**Target strain normal to the plane for Pb2SeS (R-3m) and the biaxial strain in the (0001) plane that yields it**

Target: a strain normal to the plane of -0.850 % for Pb2SeS (R-3m), within 0.200 %. The biaxial strain in the (0001) plane is varied. Runs use PBEsol in GPAW 26.7.0. Runs are available only at -1.5, -0.75, +0.75 and +1.5 %.

The first run is at -1.5 %. It gives 1.642 %.
The value is too high, and a crystal that is stretched in a plane usually gets thinner across it. So +0.75 % comes next. It gives -0.830 %.
This meets the target of -0.850 %. No further runs.